Locating the number of layers at which PbO (Pbcm) attains a given electron affinity

To establish the number of layers that gives PbO (Pbcm) an electron affinity of 2.16 eV (tolerance 0.03 eV), a series of HSEsol calculations was performed with the unnamed code. The structures were not relaxed in this step but had already been optimised with PBE+D3(BJ). Runs are available at 1, 2, 3 and 4 layers and at no other settings.

The first run was performed at 4 layers and gave 2.41 eV. An extreme setting was used for the first run, and its value exceeded the target. The remaining candidates therefore all lay to one side of it. Moving to 2 layers gave 2.15 eV. With this value inside the tolerance, the search was concluded.